The search covers 15 crystals of three elements, looking for one with an electronic permittivity of 4.8, within 0.2. Each candidate is calculated separately with PBE in Quantum ESPRESSO 7.5. From earlier calculations, the band gap of each candidate is already known:

| candidate | band gap (eV) |
|---|---|
| Na2MoO4 (spinel) | 4.36 |
| Rb2TiCl6 (Fm-3m) | 2.20 |
| Na4Br3Cl (Pm-3m) | 4.25 |
| Ca3PbF8 (Pm-3m) | 5.09 |
| Li8PbO6 (R-3) | 2.36 |
| Li2PdH4 (I4/mmm) | 1.31 |
| SrHfO3 (I4/mcm) | 4.18 |
| Al2B3As5 (C2) | 0.99 |
| Cs2HfF6 (P-3m1) | 7.24 |
| Y2TeS2 (I4_1md) | 1.85 |
| WTeO6 (R-3) | 1.54 |
| TiSi2O6 (C222) | 4.13 |
| ScAlO3 (Pnma) | 4.62 |
| BiSbO4 (Cmmm) | 0.82 |
| Sr3PbF8 (Pm-3m) | 5.25 |

Within crystals of three elements, earlier results link a larger band gap to a lower electronic permittivity in most cases. That link steers the choice. We begin with WTeO6. Its electronic permittivity comes out as 6.3. That is too high, so the next candidate should have a larger band gap: Li8PbO6, at 2.36 eV. It gives 3.7. If the last two results are joined by a straight line, the target falls at a band gap of roughly 2.01 eV. Of the remaining crystals, Y2TeS2 (1.85 eV) is nearest, and it yields 4.7. This crystal meets the target, and the search stops here.